The biaxial strain in the (100) plane at which Sc6GaN7 (Immm) reaches a given volume per atom

The runs below search for the biaxial strain in the (100) plane that gives Sc6GaN7 (Immm) a volume per atom of 11.065 Å³, allowing 0.020 Å³ either way. They were done with PBEsol in VASP 6.6.1. Calculations exist at -1, -0.5, 0, +0.5 and +1 %. Settings in between were not run.

A first run is made at 0 %. It gives 10.971 Å³. We know that stretching a crystal usually gives it more volume. With the value so far too low, the next run is placed at +0.5 %. It gives 11.055 Å³. Since this falls within the tolerance, the search is complete.